Goal: the biaxial strain in the (001) plane at which the in-plane stress of Pt2SnPb7 (Cm) reaches -0.5 GPa, within 0.1 GPa. Calculations with PBEsol in CP2K 2026.2 answer this. Runs are possible only at -1, -0.5, +0.5 and +1 %.

Starting at -1 % gives -1.0 GPa. So far the result is too low, and more stretching needs more tensile stress. The search therefore moves to +0.5 %, giving 0.5 GPa. By a straight line through the last two points, the target lies near -0.50 %. At -0.5 %, the closest available, the result is -0.5 GPa. That lies within tolerance of the target of -0.5 GPa. The search ends after three runs.